We want a density of 9.632 g/cm³ for Bi2SeO2 (I4/mmm), within 0.007 g/cm³. The setting to change is the strain along [001] under uniaxial stress. All runs are PBE+D3(BJ) calculations in Quantum ESPRESSO 7.5. The available settings are -2.4, -1.6, -0.8 and 0 %. Runs at any other setting are not possible.

At −0.8 %, the first run gives 9.583 g/cm³. So far the result is too low. Because stretching a crystal usually lowers its density, the next setting is −2.4 %. It gives 9.675 g/cm³. A straight line through the last two runs reaches the target at about −1.65 %. The nearest available setting is −1.6 %. It gives 9.630 g/cm³. This is close enough to 9.632 g/cm³. The search ends after three runs.